## Tuning the maximum zone-centre phonon frequency without LO shift of GaAs (zinc blende) by shear strain between [110] and [001]

Target: maximum zone-centre phonon frequency without LO shift of GaAs (zinc blende) equal to 222.2 cm⁻¹, tolerance 0.7 cm⁻¹. Variable: shear strain between [110] and [001]. Method: GFN1-xTB. Program: tblite. Runs are available only at the following settings: 0, +2.25, +4.5 and +6.75 %.

Starting at 0 %, the result is 213.1 cm⁻¹. The initial run, at the outermost available setting, gave a value that is too low. One side of the range is left. +2.25 % is tried next and yields 217.7 cm⁻¹.

The last two results, joined by a straight line, put the target near +4.5 %. The run is made at +4.5 %, the closest available setting, and gives 222.2 cm⁻¹. This is within the tolerance, and the search ends.